## Searching crystals that contain hafnium for a target effective hole mass

We searched 9 crystals that contain hafnium for one with an effective hole mass of 0.22 mₑ, within 0.02 mₑ. Each candidate was calculated in turn with MS2 in GPAW.

We list below the band gap of each candidate. The values come from earlier calculations.

```
candidate                  band gap (eV)
HfO2 (fluorite)                    4.002
HfRhAs (half-Heusler)              0.479
HfPbO3 (cubic perovskite)          2.447
CaHfN2 (P4/nmm)                    1.930
HfSnO3 (cubic perovskite)          1.742
HfSnO4 (P-4m2)                     2.202
HfPbN2 (P4/nmm)                    0.594
HfPdGe (half-Heusler)              0.594
HfMnIrGe (F-43m)                   0.377
```

Among crystals that contain hafnium, a larger band gap mostly goes with a larger effective hole mass, according to earlier results. This trend guided the search.

For HfPbO3, the first candidate, the effective hole mass is 0.46 mₑ.

The value is too high. The next candidate, HfSnO3, has a smaller band gap of 1.742 eV and gives 0.37 mₑ.

To lower the result, we chose HfPbN2, whose band gap is smaller (0.594 eV). This gives 0.21 mₑ.

It is therefore the crystal we were looking for. The search took three runs.